Searching crystals that contain silver for a target formation energy

Which of 12 crystals that contain silver has a formation energy of -3.06 eV/atom, within 0.10 eV/atom? We calculate the formation energy for one candidate at a time, with PBE+U in VASP. The mean atomic mass of every candidate is already known. The table lists it.

```
candidate,mean atomic mass (u)
V2Ag5O6 (P-31m),56.71
Eu2CuAg11 (Pmc2_1),111.00
V2CdAg2O7 (P-42_1m),45.17
Na2Mn6AgO12 (P-3),32.17
Eu2Ag8As (Amm2),112.89
V3AgO2F6 (P2_1/c),33.89
GdAgGe2O6 (C2/c),50.64
Ti2NiAgF11 (C2/m),31.42
Gd2Al5Ga2Ag (P4mm),69.67
NbFeAgO4 (P4_122),45.80
Ni2AgF7 (C2/c),35.82
TaCo3Ag2O8 (C2/m),50.11
```

Earlier data on crystals that contain silver show a trend. Those with a higher mean atomic mass mostly also have a higher formation energy. We let this trend guide the search.

First we calculate Na2Mn6AgO12. We get -1.81 eV/atom. We need a lower value, so we move to a lower mean atomic mass. Ti2NiAgF11 has 31.42 u and gives -3.09 eV/atom. So this crystal is the one we want. The search ends.